# Screening arsenic-doped crystals for a chosen substitution energy

Which of 13 arsenic-doped crystals has a substitution energy of 5.996 eV, within 0.200 eV? I calculated the substitution energy with HSE06 in the unnamed code, one candidate at a time.

The following table shows, for every candidate, the change in volume per atom known from earlier calculations.

```
candidate,crystal structure,defect,change in volume (%)
Pd,fcc,"As-doped, cell of 27 atoms",-0.058
CdHg2Se2S,Cmc2_1,"As-doped, cell of 36 atoms",0.538
In4CuAg3Te8,P-4,"As-doped, cell of 32 atoms",-1.638
MoN,P6_3/mmc,"As-doped, cell of 32 atoms",1.789
Ag2HgGeTe3S,Cm,"As-doped, cell of 32 atoms",-0.501
HfNi2Si2,I4/mmm,"As-doped, cell of 45 atoms",0.436
MgTe,R3m,"As-doped, cell of 42 atoms",-0.687
TiFe4Si3,P4/mmm,"As-doped, cell of 32 atoms",0.988
MgCu2O3,Pmmn,"As-doped, cell of 48 atoms",4.063
Ti2CuSb3,P-4m2,"As-doped, cell of 24 atoms",-1.446
BaIrGe,P4/nmm,"As-doped, cell of 48 atoms",-0.406
LaNiAuSn2,Cmme,"As-doped, cell of 30 atoms",-1.164
TaNO,P2_1/c,"As-doped, cell of 48 atoms",3.150
```

I relied on a trend seen in earlier results for arsenic-doped crystals: where the change in volume per atom is larger, the substitution energy is mostly higher as well.

I started with As-doped MgTe, which gives 2.318 eV.

The result lies below the target, so the next candidate was As-doped TaNO, with a larger change in volume per atom of 3.150 %. Its result is 6.053 eV.

This crystal meets the target of 5.996 eV, and I ended the search here.